Dependence of the ionisation energy of Ca2HN (P-3m1) on the thickness of a film with (10-10) faces and search for a target value

For Ca2HN (P-3m1), the thickness of a film with (10-10) faces is sought at which an ionisation energy of 4.29 eV is obtained, with a tolerance of 0.08 eV. All runs were carried out with HSE06@PBE in GPAW. All calculations were performed on structures previously relaxed with PBEsol. Only the settings 6, 9, 12 and 15 Å could be sampled in the runs.

The first calculation, at 12 Å, gives 2.75 eV.

This value is too low. Since a single run does not show in which direction the setting must be changed, a second calculation is performed at 6 Å, which gives 4.25 eV.

The result therefore agrees with the target of 4.29 eV within the tolerance, so no further runs were made. In total, two runs were required.